### Search over pressure for a target volume per atom of Sc2Ge2Te3S2 (Cm)

We look for the pressure that brings the volume per atom of Sc2Ge2Te3S2 (Cm) to 25.470 Å³, to within 0.100 Å³, with r2SCAN calculations run in VASP. Runs can be done only at 0, 1.5, 3 and 6 GPa.

A first calculation at 0 GPa yields 26.350 Å³. The value so far is too high. Since pressure lowers the volume per atom, the next setting is 3 GPa, which gives 24.746 Å³.

A straight line through the last two results points to roughly 1.6 GPa. We take 1.5 GPa, the nearest setting available, and get 25.462 Å³. The result is close enough to 25.470 Å³, and the search ends here.